Among 11 crystals of three elements, I searched for one whose formation energy equals −0.68 eV/atom to within 0.02 eV/atom, using TM calculations in VASP 6.6.1, one candidate at a time.

The table below gives the volume per atom of every candidate, taken from earlier calculations.

| candidate | structure | volume per atom (Å³) |
|---|---|---|
| AuPd2Sn | P4/mmm | 16.5 |
| Ta3WC4 | Pm-3m | 10.8 |
| TaMo2N3 | R32 | 10.3 |
| CoPtSi | half-Heusler | 13.5 |
| ScGa2N3 | Immm | 10.2 |
| Nb2NiPt | Pmm2 | 15.1 |
| Fe2PtSn | F-43m | 14.7 |
| Ti7TaC4 | R3m | 13.3 |
| InNiSb | half-Heusler | 19.5 |
| CaSiAs2 | I-42d | 23.2 |
| Cd3PbTe4 | Pm-3m | 28.7 |

I picked the next candidate using a trend seen in earlier results for crystals of three elements, where those with a larger volume per atom mostly also have a higher formation energy.

The formation energy of Cd3PbTe4, the first candidate, is −0.28 eV/atom. Since the result exceeds the target, the next candidate has a smaller volume per atom. I took InNiSb (19.5 Å³) and obtained −0.20 eV/atom. Against the rule of thumb, InNiSb moved the result away from the target. The volume per atom evidently does not determine the outcome alone, and the search continued. Since the result exceeds the target, the next candidate has a smaller volume per atom. I took ScGa2N3 (10.2 Å³) and obtained −0.75 eV/atom. The last two results, joined by a straight line, point to a volume per atom of about 11.4 Å³. Among those left, Ta3WC4 is closest, at 10.8 Å³. It yields −0.48 eV/atom. Because this is too high, I picked TaMo2N3 next, with a smaller volume per atom (10.3 Å³). The calculation yields −0.69 eV/atom. TaMo2N3 meets the target with −0.69 eV/atom, after five runs.